Matching a required band gap across crystals of four elements

Using mBJ in VASP, we calculated the band gap for one candidate at a time in order to find which of 10 crystals of four elements reaches 3.9 eV within 0.1 eV. The crystal structures used in these calculations had previously been relaxed with PBEsol. The mean atomic mass of every candidate is known in advance and is given in the following table.

| candidate | mean atomic mass (u) |
|---|---|
| Hf2SiSnO8 (Immm) | 53 |
| AlGaBN3 (P3m1) | 25 |
| LiSnNO (Pca2_1) | 39 |
| Mg8TeSe4S3 (R-3m) | 46 |
| MgCdSn2As4 (I-4) | 84 |
| NaLi2Co3O6 (C2/m) | 26 |
| Hf2SiSnO8 (Imm2) | 53 |
| HfSi3Ge3C (Pmm2) | 62 |
| CsLiNb2O6 (R32) | 42 |
| GaAgSeS (Cc) | 72 |

Among crystals of four elements, earlier results show that a higher mean atomic mass generally goes with a smaller band gap. This trend guided the choice of candidates.

The initial candidate was AlGaBN3, whose band gap came out at 4.2 eV.

Since the value was too high, NaLi2Co3O6 was calculated next, its mean atomic mass of 26 u being higher. The result was 3.9 eV.

This crystal thus satisfies the target of 3.9 eV and concludes the search.